We have been determining, by calculation with PBEsol in Quantum ESPRESSO 7.5, which pressure gives BP (zinc blende) a bulk modulus of 240.8 GPa to within 4.0 GPa. Our runs are restricted to 0, 5, 10 and 20 GPa, which means any answer must come from among these points.

The first run, at 0 GPa, gave 169.4 GPa. Since the first result was too low and had come from a setting at the edge of the range, every remaining candidate lay on a single side of it. The search moved to 10 GPa, and this run gave 205.9 GPa. Drawing a straight line through the two most recent results puts the target near 19.6 GPa. We therefore chose 20 GPa, which is as close as the settings allow, and found 240.5 GPa. Since this is within the tolerance, the search was complete.